To determine the pressure that gives In2Cu3Bi (Amm2) a density of 9.56 g/cm³ (within 0.06 g/cm³), I performed calculations with r2SCAN in VASP 6.6.1. Calculations are available only at the following settings: 0, 2.5, 5 and 10 GPa.

A first calculation at 0 GPa yields 8.86 g/cm³. The value so far is too low. Since pressure raises the density, I move to 2.5 GPa, which gives 9.22 g/cm³. A linear estimate from the last two results places the target near 4.9 GPa. I therefore ran at 5 GPa, the closest setting available, which gives 9.52 g/cm³. With this result inside the tolerance, no further runs are needed. The search took three runs.